We want to find, among 11 films that contain indium, one with a surface energy of 1.48 J/m², give or take 0.05 J/m². I calculate the surface energy with PET-OMAD-S in UPET for one candidate after the other.

From earlier calculations, the mean nearest-neighbour distance of each candidate is already known. Here they are:

```
candidate,crystal structure,film,mean nearest-neighbour distance (Å)
GaInN2(010),Cm,8.4 Å,1.96
Ga2In3As2P3(100),Imm2,8.3 Å,2.46
In2Pt(111),antifluorite,14.7 Å,2.74
Al3Ga2InAs6(010),Cm,18.3 Å,2.46
InSb(11-20),wurtzite,6.9 Å,2.80
InN(110),zinc blende,5.3 Å,2.09
InPt2As(100),Pmn2_1,7.4 Å,2.51
InI(001),Cmcm,11.7 Å,3.20
Ga2In2AsP3(11-20),R3m,4.1 Å,2.37
InCuAg2(100),I-4m2,8.1 Å,2.74
InTe(110),C2/m,8.3 Å,2.91
```

What helps here is that, for films that contain indium, earlier results show a larger mean nearest-neighbour distance mostly going with a lower surface energy. I picked candidates on that basis. First came InI(001). Its surface energy came out at 0.19 J/m². That is too low, so the next candidate has a smaller mean nearest-neighbour distance: InN(110), with 2.09 Å. It gave 1.49 J/m². That matches the target of 1.48 J/m² within the tolerance, so this is the crystal I was looking for. It took two runs to find it.